**Finding the biaxial strain in the (001) plane at which Si3N4 (Fd-3m) reached a chosen mean nearest-neighbour distance**

For Si3N4 (Fd-3m), we looked for the biaxial strain in the (001) plane at which the mean nearest-neighbour distance was 1.8171 Å, give or take 0.0004 Å. We ran CHGNet 0.3.0 in the chgnet package at one setting after another. We restricted ourselves to -1, -0.5, 0, +0.5 and +1 %, because no calculations could be carried out at any other setting.

Our first run was at 0 %. It gave 1.8162 Å.

At this point the value was too low. We knew that stretching a crystal usually moves its atoms apart, so we chose +0.5 % as the next setting, on the side that this pointed to. It gave 1.8172 Å. Since this was close enough to the target of 1.8171 Å, no further runs were needed.